## Share of Mg replaced by Zn as a control parameter for the shear modulus of MgO (rock salt)

For MgO (rock salt), the share of Mg replaced by Zn is sought at which the shear modulus comes to 104.0 GPa, with a tolerance of 3.0 GPa. The runs are PET-OMat-S calculations performed in UPET 0.3.1. The set of settings at which runs are possible is limited to 0, 25, 50, 75 and 100 %.

The initial run is made at 50 % and yields 86.5 GPa. This is below the target. To establish which way the value changes, a second run is made at 100 %, with the result 56.7 GPa. A straight line through the last two runs reaches the target at about 21 %. The nearest available setting, 25 %, gives 102.5 GPa. With this result inside the tolerance, the search ends.